The band gap of AlGa2N3 (Imm2) is to be brought to 1.97 eV, within 0.01 eV, by a suitable choice of thickness of a film with (010) faces. The calculations use PBE in VASP 6.6.1. Calculations can be run only at the settings 4.8, 9.5, 14.3 and 19.1 Å, so the answer has to be taken from among these values.

Starting at 4.8 Å, the calculation gives 1.24 eV. The first run used a setting at one end of the available range, and its result was too low. Only settings on one side of it remain, so the next run uses 14.3 Å, which gives 1.97 eV. This is close enough to the target to fall within the tolerance, and the search finishes with two runs.